The task is to find, among 12 crystals of three elements, a crystal whose Fermi velocity is 4.97 ×10⁵ m/s. A deviation of 0.20 ×10⁵ m/s is allowed. The calculations use PBEsol in GPAW, one crystal after another. Each candidate's mean nearest-neighbour distance is known from earlier calculations and is shown in the table.

\begin{tabular}{lrr}
\hline
candidate & structure & mean nearest-neighbour distance (Å) \\
\hline
Hg2TeSe & R-3m & 2.90 \\
Ti2AlRu & P4/mmm & 2.66 \\
InAgSn2 & P-3m1 & 2.85 \\
PtWMo2 & P4/mmm & 2.77 \\
ZnCuTe2 & P3m1 & 2.55 \\
ScGa2Ru & Heusler & 2.69 \\
TiBeCo2 & Heusler & 2.39 \\
CuBiS2 & Amm2 & 2.49 \\
Co2NiRu & P-6m2 & 2.47 \\
MnGaPt2 & Heusler & 2.66 \\
W2SiC & P-6m2 & 2.29 \\
TaMn2Al & Heusler & 2.57 \\
\hline
\end{tabular}

Among crystals of three elements, a larger mean nearest-neighbour distance mostly goes with a higher Fermi velocity. This is known from earlier results, and it guides our choice.

First we calculate MnGaPt2. This gives 6.20 ×10⁵ m/s. Too high. We move to a smaller mean nearest-neighbour distance and choose ZnCuTe2 (2.55 Å). This gives 4.86 ×10⁵ m/s. So this is the crystal we wanted. The search took two runs.